We searched for the biaxial strain in the (001) plane at which the in-plane stress of MgZn2CdTe4 (Cm) equals -0.4 GPa to within 0.1 GPa. All runs used PET-OMAD-S as implemented in UPET 0.3.1. Runs can be performed at -1.5, -0.75, +0.75 and +1.5 %, and at no other setting.

The first run, at -1.5 %, gave -0.9 GPa. So far the result is too low. It is known that more stretching needs more tensile stress. The search therefore moves to -0.75 %. There the value is -0.4 GPa. This lies within the tolerance of the target value. No further runs are needed.